## Finding a given minimum direct gap among crystals of three elements

Which of 15 crystals of three elements has a minimum direct gap of 2.2 eV within 0.2 eV? Candidates calculated in turn with mBJ using VASP. Input structures: relaxed with PBEsol.

Mean atomic mass is available for every candidate:

| candidate | mean atomic mass (u) |
|---|---|
| Si2SnO6 (C222) | 30.1 |
| Si2CO6 (C2) | 18.2 |
| Cd2SnO4 (Pbam) | 58.2 |
| TiSi4C5 (R3m) | 22.0 |
| Zn2CdO3 (I-4m2) | 48.5 |
| In2AsP (P3m1) | 83.9 |
| LuTaO4 (P2/c) | 70.0 |
| BaCu2O2 (I4_1/amd) | 59.3 |
| ScInN2 (R-3m) | 46.9 |
| Mg2HgO3 (P-3m1) | 49.5 |
| Zn2SnO4 (Pbam) | 44.8 |
| Y2GeO5 (C2/c) | 41.3 |
| SiGeO4 (I-4m2) | 27.5 |
| ScAlN2 (P4/mmm) | 25.0 |
| ZnPbTe2 (I4/mcm) | 131.9 |

Guide for the search: in earlier results for crystals of three elements, minimum direct gap mostly falls as mean atomic mass rises, a higher mean atomic mass going with a smaller minimum direct gap.

The first candidate, BaCu2O2, gives 1.6 eV.

Below target, so lower mean atomic mass next: Mg2HgO3, mean atomic mass 49.5 u, gives 2.3 eV.

That meets the target of 2.2 eV, so this crystal is the one looked for. Stopped after two runs.